The aim was to find the pressure at which the band gap of Rb2O (antifluorite) reached 2.036 eV, within 0.010 eV. Each run was an r2SCAN calculation in the unnamed plane-wave code. No runs were possible at settings other than 0, 0.5, 1, 1.5 and 2 GPa.

A first run was made at 0 GPa, giving 1.822 eV. The value from the first run, made at the edge of the available settings, was too low. This left settings on one side only. 0.5 GPa came next and gave 1.878 eV. A linear estimate from the last two runs put the target at about 1.91 GPa, so the next run was at 2 GPa, the closest setting available. It gave 2.031 eV. This met the target within the tolerance. In all, three runs were made.